For Mg2TiSiO6 (R3), we search for the biaxial strain in the (10-10) plane at which the volume per atom equals 9.344 Å³ within 0.020 Å³. All runs use PET-MAD-S 1.6 in UPET. Only -1.6, -0.8, 0, +0.8 and +1.6 % are available as settings for the runs.

The search begins at 0 %, which gives 9.446 Å³.

We know that stretching a crystal usually gives it more volume. With the current value too high, this points to −1.6 %, which yields 9.241 Å³.

A linear estimate puts the target at about −0.80 %. The closest available setting is −0.8 %, which yields 9.345 Å³.

With this run the target 9.344 Å³ is met within the tolerance. The search is complete after three runs.